The aim is to find the biaxial strain in the (001) plane at which the lattice thermal conductivity at 300 K of CaO (rock salt) equals 16.3 W/(m K), within a tolerance of 0.6 W/(m K). The calculations use PET-MAD-S 1.6 in UPET. The set of settings at which calculations were possible is limited to 0, +1.2, +2.4 and +3.6 %.

Calculated at 0 %, the value is 25.9 W/(m K). A value that is too high at an extreme setting leaves only one direction open. Accordingly, +1.2 % was examined next, and it gave 20.4 W/(m K).

A linear estimate from the last two runs places the target near +2.1 %. The closest setting that can be used is +2.4 %, and there the value is 16.1 W/(m K). The result is therefore within the tolerance, and the search concludes.